The task was to find the pressure that brought the volume per atom of MoSi2 (I4/mmm) to 13.31 Å³, within 0.02 Å³. Calculations were done with PBE in the unnamed plane-wave code. The available runs covered -2, -1, 0, 0.3, 0.7, 1.5, 3, 5 and 10 GPa and no other settings.

A first run at 0 GPa gave 13.58 Å³. So far the value had been too high. As pressure lowers the volume per atom, the search continued at 1.5 GPa, where the result was 13.48 Å³. A straight line through the last two runs reached the target at about 4.05 GPa. The nearest available setting was 5 GPa, which gave 13.27 Å³. With the target between the values at 1.5 GPa and 5 GPa, the next choice was 3 GPa. This gave 13.39 Å³. No available setting reached the target of 13.31 Å³ within the tolerance. It lay between the results for the neighbouring settings 3 GPa and 5 GPa, of which 5 GPa was closer at 13.27 Å³. Drawing a straight line between the two gave about 4.33 GPa.